The share of B replaced by Ga is sought at which Fe2B (I4/mcm) has a lattice parameter a of 5.13 Å, to within 0.01 Å. The lattice parameter a is calculated with BEEF-vdW using VASP 6.6.1. Runs can be performed at 0, 6.25, 12.5 and 25 %, and at no other setting.

A first calculation at 25 % gives 5.27 Å. The first run used the extreme setting at one end of the available range, and its value was already too high. Only settings on one side of it could therefore bring the value down, and the next run used 12.5 %, which gave 5.18 Å.

Linear estimation from the last two runs places the target near 5.6 %. The closest available setting, 6.25 %, gives 5.13 Å. The result agrees with the target of 5.13 Å within the tolerance, so no further runs were made.